## Shear strain ε_xy required for a target shortest interatomic distance in GaAs (zinc blende)

For GaAs (zinc blende), runs with LDA in the unnamed plane-wave code were used to locate the shear strain ε_xy that gives a shortest interatomic distance of 2.412 Å ± 0.001 Å. The search is restricted to the computed settings, namely 0, +0.29, +0.86, +1.14, +1.43, +1.71 and +2 %.

Starting at 0 %, the value obtained is 2.426 Å.

The search began at the end of the range of settings. That result exceeded the target, which leaves settings in only one direction. Accordingly, +0.29 % followed, with a result of 2.424 Å.

A straight line through the last two runs reaches the target at about +2.03 %. The nearest available setting is +2 %, which gives 2.412 Å.

This value lies within the tolerance of the target, and the search stops after three runs.

The following table gives all runs described above, in the order in which they were made.

```
strain (%)  shortest distance (Å)
0                           2.426
0.29                        2.424
2                           2.412
```